At what pressure does the change in volume per atom of MnRuAs (P-62m) reach −1.966 %, within 0.100 %? This is determined by calculations with PBEsol in VASP. Runs can be carried out at the following settings only: 1.5, 3, 4.5 and 6 GPa.

A first run is made at 1.5 GPa. It gives −0.786 %. Since the first run was made at an extreme setting and returned a value that was too high, the search can continue in one direction only. The next run used 3 GPa and gave −1.539 %. A straight line through the last two runs reaches the target at about 3.9 GPa. The nearest setting available is 4.5 GPa, which gives −2.261 %. Neither 3 GPa nor 4.5 GPa gives a result within the tolerance, although the target of −1.966 % lies between them and no setting exists between the two. Of these, 4.5 GPa is closer, with −2.261 %. By a straight line between the two results, the target would be reached at about 3.9 GPa.